## Finding the thickness of a film with (0001) faces that gives Ti3Se4 (P6_3/m) a target surface energy

The question addressed here is what thickness of a film with (0001) faces gives Ti3Se4 (P6_3/m) a surface energy of 0.400 J/m², to within 0.020 J/m². Each step is a calculation with PBE, carried out in VASP. The available settings are limited to 3.6, 5.3, 7.1 and 8.9 Å.

The first run, at 8.9 Å, gives 0.762 J/m². The first run used a setting at one end of the available range, and its value was too high. Only settings on one side therefore remain, and the next is 5.3 Å, which gives 0.723 J/m². The last step went in the right direction but not far enough, so the next run is at 3.6 Å, further on. It gives 0.408 J/m². The value is accepted, being within the tolerance, and the search ends.